The biaxial strain in its plane that gives Pd2TeSeS2 (single layer) a chosen minimum direct gap

The task is to find a biaxial strain in its plane for Pd2TeSeS2 (single layer). At that biaxial strain in its plane, the minimum direct gap should be 1.729 eV, within 0.006 eV. Calculations with r2SCAN in GPAW answer this. A separate method was used for the structures. They were relaxed with PBE first. The settings at which a calculation may be performed are restricted to -1, 0, +1 and +2 %.

The search begins at +1 %. There the value is 1.664 eV.

Too low so far. One point cannot show the trend. The next run is at +2 %, and it gives 1.612 eV.

A straight line through the last two runs reaches the target at about -0.3 %. The nearest available setting is 0 %. It gives 1.700 eV.

The last two runs give a straight line. That line hits the target at roughly -0.7 %. So the next run is at -1 %. It yields 1.728 eV.

This result is within the tolerance. In total the search used four runs.